We seek the share of Sc replaced by Al at which ScIr (CsCl type) has an entropy at 298 K of 27.88 J/(K·mol of atoms), to within 0.30 J/(K·mol of atoms), and determine it with PBEsol calculations in VASP. We are restricted to the settings 0, 25, 50, 75 and 100 %, since these are the only ones for which calculations can be run.

Starting at 0 %, we find 31.98 J/(K·mol of atoms).

The first run used a setting at one end of the available range, and its value came out too high. Only the settings on one side of it therefore remain, and the next is 25 %, which gives 30.21 J/(K·mol of atoms).

A linear estimate from the last two runs places the target near 58 %. We take the nearest available setting, 50 %, and obtain 28.88 J/(K·mol of atoms).

A straight line through the last two runs reaches the target at about 69 %. The nearest setting available is 75 %, which gives 27.71 J/(K·mol of atoms).

The result meets the target of 27.88 J/(K·mol of atoms) within the tolerance, which ends the search after four runs.